Which of the 10 crystals that contain scandium has an effective hole mass of 2.7 mₑ, within 0.1 mₑ? We calculate the effective hole mass of one candidate after another with PBE in FLEUR.

Each candidate has already had its minimum direct gap calculated, and these earlier results are summarised below.

| candidate | minimum direct gap (eV) |
|---|---|
| Sc8AlInN10 (R-3m) | 1.18 |
| CaSc2SnO6 (R-3) | 4.00 |
| ScInO3 (R3c) | 2.71 |
| ScAlN2 (P-6m2) | 1.70 |
| Sc2AlGaN4 (P2/m) | 1.14 |
| YSc2InN4 (P4/mmm) | 0.34 |
| YScAlN3 (P3m1) | 1.53 |
| ScAl2InN4 (P3m1) | 1.62 |
| LaSc2BiO6 (R32) | 1.89 |
| ScAlCu2O4 (P-3m1) | 2.27 |

Earlier results for crystals that contain scandium show that those with a larger minimum direct gap mostly have a larger effective hole mass, and we use this to guide the choice of the next candidate. For the first candidate, ScAlN2, the calculation gives 0.4 mₑ. Since the result is below the target, we turn to a crystal with a larger minimum direct gap, namely ScInO3 (2.71 eV). It gives 1.9 mₑ. The value is too low. A larger minimum direct gap should help, so we take CaSc2SnO6, whose minimum direct gap is 4.00 eV, and obtain 2.7 mₑ. We have therefore found the crystal in question and can stop here.